Our target is a formation energy of -0.6687 eV/atom, with a tolerance of 0.0300 eV/atom, somewhere among 13 crystals that contain platinum. We calculate the candidates one by one with PBEsol in VASP.

The table below lists the volume per atom of every candidate, as known from earlier calculations.

| candidate | volume per atom (Å³) |
|---|---|
| Co4PtRu2Si2Ge2 (P3m1) | 12.85 |
| Pd3PtSe8 (R-3) | 19.30 |
| PtSn3Se4S4 (C2/m) | 24.19 |
| Al3CuPtRh (Pmmm) | 15.92 |
| MnNi6Pt (Fm-3m) | 11.31 |
| PdPt7Si7Ge (Pm) | 15.01 |
| Fe4Co3Pt (Im-3m) | 11.72 |
| CoPt3Si3Ge (Pm) | 14.32 |
| Cu5Pt (P4/mmm) | 12.04 |
| YPt (Pnma) | 21.37 |
| Ni5PtSi3 (Amm2) | 11.57 |
| AlCoPtRu2 (I4mm) | 13.15 |
| CaCdPt2 (Heusler) | 18.30 |

In earlier results for crystals that contain platinum, the formation energy has mostly been lower where the volume per atom is larger, so the volume per atom serves as a guide for picking candidates.

The first candidate is YPt, and its formation energy comes out as -1.2327 eV/atom. Too low, so we choose a smaller volume per atom. The next candidate is CoPt3Si3Ge (14.32 Å³), which gives -0.6632 eV/atom. Since this matches -0.6687 eV/atom within the tolerance, the search ends with this crystal.